We have 10 crystals of space group Pnma and want one with a transverse speed of sound of 2.584 km/s, allowing 0.070 km/s. Calculations with PET-OMAD-S in UPET 0.3.1 are made for one candidate at a time. We start from values of mean nearest-neighbour distance that were already calculated for every candidate:

| candidate | mean nearest-neighbour distance (Å) |
|---|---|
| BaZrS3 | 2.6347 |
| HfNiSi | 2.4483 |
| BaZrSe3 | 2.7627 |
| MgAgN | 2.2262 |
| BaH2 | 2.6330 |
| PdGe | 2.4862 |
| Ta2P3 | 2.5008 |
| TiPdSi | 2.4706 |
| TiB | 2.0692 |
| ZrMoSi | 2.5824 |

For crystals of space group Pnma, earlier results suggest that mean nearest-neighbour distance and transverse speed of sound mostly move in opposite directions. A candidate with a larger mean nearest-neighbour distance is therefore likely to have a lower transverse speed of sound, and we choose accordingly.

The first candidate is HfNiSi, and its transverse speed of sound comes out as 3.117 km/s. Too high, then, and so the next candidate should have a larger mean nearest-neighbour distance. We take ZrMoSi (2.5824 Å) and find 3.840 km/s. The result for ZrMoSi moved away from the target, against the rule of thumb, so the mean nearest-neighbour distance is not all that counts. We continue the search. Since we are above the target, we choose a crystal with a larger mean nearest-neighbour distance. BaZrSe3, at 2.7627 Å, gives 2.114 km/s. Joining the last two results by a straight line, we expect the target at a mean nearest-neighbour distance near 2.7136 Å. The closest remaining candidate is BaZrS3 (2.6347 Å), which gives 2.548 km/s. This value is within the tolerance, so this crystal is the one we wanted.